This search covers 11 crystals that contain aluminium. The target effective electron mass is 0.125 mₑ, with a tolerance of 0.020 mₑ. One candidate at a time is calculated with r2SCAN+D3(BJ), using GPAW. All structures had already been relaxed with PBEsol. This is a different method from the one used for the values.

For each candidate, earlier calculations provide the band gap. The table collects these values.

| candidate | band gap (eV) |
|---|---|
| Al4As3P (P-43m) | 1.698 |
| AlBAsN (R3m) | 0.556 |
| AlGaInAs3 (P3m1) | 0.654 |
| AlN (wurtzite) | 4.906 |
| Al4AsP3 (P-43m) | 1.624 |
| Li2AlGaTe4 (I-4) | 2.017 |
| AlGa7As5P3 (Cm) | 1.466 |
| Al2BiAs (P-4m2) | 0.587 |
| LiAlO2 (R-3m) | 7.395 |
| AlGa5P6 (P3m1) | 1.871 |
| AlGa3Sb2As2 (Pmm2) | 0.480 |

Within crystals that contain aluminium, crystals with a larger band gap mostly show a larger effective electron mass. This comes from earlier results. It guides which candidate we try.

We start with LiAlO2. The calculation gives 0.520 mₑ. Since the result is too high, the next candidate has a smaller band gap. It is AlGa5P6, whose band gap is 1.871 eV. The calculation gives 0.334 mₑ. This result is too high. A crystal with a smaller band gap is tried next. That is AlGa3Sb2As2, with a band gap of 0.480 eV. It gives 0.136 mₑ. AlGa3Sb2As2 meets the target. Its value is 0.136 mₑ.